## Screening crystals of space group P3m1 for a desired Fermi velocity

This section searches 11 crystals of space group P3m1 for one whose Fermi velocity equals 2.5 ×10⁵ m/s, allowing a deviation of 0.2 ×10⁵ m/s. Each candidate is calculated separately in SIESTA with PBE.

The following table lists the known mean atomic mass of each candidate.

| candidate | mean atomic mass (u) |
|---|---|
| CdSnN2 | 64.8 |
| TiNbC | 50.9 |
| AlCuAg | 66.1 |
| Mo2GeSn | 95.8 |
| WMoCO | 77.0 |
| TiCrN2 | 32.0 |
| GaInBiAs | 117.1 |
| CoCuSnBi | 112.5 |
| InNiCu | 79.0 |
| CuAuSnSb | 125.2 |
| TiMoC | 51.9 |

As earlier results for crystals of space group P3m1 show, those with a higher mean atomic mass mostly have a higher Fermi velocity as well, and this relationship informs the order in which candidates are examined.

1. The calculation for GaInBiAs, taken first, gives 3.1 ×10⁵ m/s.
2. To lower the result, a candidate with a lower mean atomic mass is selected, namely CoCuSnBi (112.5 u). It yields 4.3 ×10⁵ m/s.
3. Against the expected tendency, CoCuSnBi takes the value further from the target. Evidently, the mean atomic mass does not determine the outcome on its own. Since the result exceeds the target, the next candidate is chosen with a lower mean atomic mass. This is Mo2GeSn, with a mean atomic mass of 95.8 u, and its calculation yields 3.6 ×10⁵ m/s.
4. A straight line through the last two results places the target at a mean atomic mass of about 69.6 u. Of the remaining candidates, AlCuAg comes nearest, with 66.1 u, and it gives 9.5 ×10⁵ m/s.
5. The result for AlCuAg moved away from the target, contrary to the rule of thumb, which shows that the mean atomic mass is not the only factor. To lower the result, a candidate with a lower mean atomic mass is selected, namely TiNbC (50.9 u). It yields 2.5 ×10⁵ m/s.

The deviation from the target lies within the tolerance. This crystal is accordingly the one sought, found after five runs.